We search 11 crystals that contain aluminium for a formation energy of −1.739 eV/atom, allowing a deviation of 0.040 eV/atom. The calculations, one candidate at a time, use LDA in Quantum ESPRESSO. The following table shows the volume per atom for each candidate, as obtained in earlier calculations.

| candidate | structure | volume per atom (Å³) |
|---|---|---|
| AlInTe2 | Pnma | 29.0 |
| Al3Cu5 | Cmmm | 12.0 |
| AlWS4 | Cmmm | 18.1 |
| TaAlWMo | F-43m | 15.4 |
| TiAlN2 | P4/mmm | 8.7 |
| Al3SbP2 | P3m1 | 22.6 |
| Al4GaInN6 | P3m1 | 11.1 |
| TiAl2 | I4_1/amd | 15.1 |
| HfTaAl4 | F-43m | 15.7 |
| Al2BAsN2 | I-4m2 | 11.7 |
| AlB3N4 | P-6m2 | 10.4 |

Since earlier results for crystals that contain aluminium show that those with a larger volume per atom mostly have a higher formation energy, we let the volume per atom guide our choice.

We begin the search with AlWS4, obtaining a formation energy of −0.731 eV/atom. Since we are above the target, the next candidate should have a smaller volume per atom. We choose TiAlN2, whose volume per atom is 8.7 Å³, and get −1.737 eV/atom. With this result the search is over, because this crystal is the one being sought.